I wanted to find the strain along the line at right angles to a shortest lattice vector under uniaxial stress at which YCI (single layer) has a film height of 6.82 Å, give or take 0.01 Å, and used LDA in VASP to get there. Keep in mind that I can only compute at 0, +1.5, +3 and +4.5 %.

At 0 % the first calculation gives 6.86 Å.
With the first run placed at one end of the range of settings and its result too high, all remaining candidates lie on a single side. Among them, +1.5 % comes next, and it gives 6.81 Å.
That is within the tolerance, so I stopped there.